**OsAsP (Pmn2_1): pressure required for a target mean nearest-neighbour distance**

Aim: find the pressure at which OsAsP (Pmn2_1) has a mean nearest-neighbour distance of 2.3457 Å, within 0.0020 Å. Calculations with MACE-MPA-0 in MACE. Available settings for the runs: 0, 2, 4, 6 and 8 GPa. No other values can be run.

Starting at 0 GPa, the result is 2.3552 Å.

With the value too high, 2 GPa is taken next, since pressure usually brings the atoms closer together. Obtained: 2.3469 Å.

That meets the target 2.3457 Å within tolerance. Search stopped after two runs.